Searching crystals of space group P4/mmm for a target maximum zone-centre phonon frequency without LO shift

Using PBE in CP2K, I calculate the maximum zone-centre phonon frequency without LO shift of 12 crystals of space group P4/mmm one at a time until one gives 202.5 cm⁻¹ within 10.0 cm⁻¹. The mean nearest-neighbour distance of each candidate is known from earlier calculations and is listed below.

```
candidate   mean nearest-neighbour distance (Å)
LaSc2S4I                                 2.6161
Cs2SnPbCl6                               3.0760
W3MoSe12                                 2.4670
LaSc2S4Cl                                2.5576
ZnCuO2                                   2.1490
AlMoN2                                   2.1005
Al3Rh                                    2.6656
TiNi                                     2.6088
LaNbC2                                   2.4662
Rb5ICl4                                  3.4076
LaSc2S4Br                                2.5896
Na2TaNbO6                                2.1468
```

In earlier results for crystals of space group P4/mmm, the maximum zone-centre phonon frequency without LO shift mostly falls as the mean nearest-neighbour distance rises, so a larger mean nearest-neighbour distance points to a lower maximum zone-centre phonon frequency without LO shift. I picked candidates on that basis.

Starting with W3MoSe12, I obtain a maximum zone-centre phonon frequency without LO shift of 274.5 cm⁻¹. Since the value is above the target, I choose TiNi, whose mean nearest-neighbour distance is larger at 2.6088 Å. Its result is 209.2 cm⁻¹. So this crystal is the one I was looking for, found after two runs.